**Screening crystals of space group I-4 for a chosen band gap**

I searched 11 crystals of space group I-4 for one with a band gap of 2.55 eV, allowing 0.10 eV either way. The band gap of each candidate came from a separate LDA calculation in GPAW. The table below lists the volume per atom for each candidate, as known from earlier calculations.

```
candidate    volume per atom (Å³)
ZnIn2Se4                   25.286
MgZnCdHgTe4                31.013
ZnGa2S4                    19.825
Be2SiSnN4                   9.382
NaSrLiGeS4                 20.893
NaAg2PS4                   21.088
MgCdGe2P4                  21.496
MgCdSn2P4                  24.191
WMoPb2O8                   14.006
AgAuHgSiTe4                29.374
In4Sb2AsP                  29.266
```

Earlier results for crystals of space group I-4 show that those with a larger volume per atom mostly have a smaller band gap. That gives a sensible way to choose which candidate to try. I started with MgZnCdHgTe4, which gives 0.79 eV. This is less than the target, which points toward a smaller volume per atom. ZnGa2S4, with 19.825 Å³, gives 2.28 eV. The value is too low. Going to a smaller volume per atom leads to WMoPb2O8 at 14.006 Å³, which gives 2.60 eV. This crystal is the answer, since its result is within the tolerance of the target.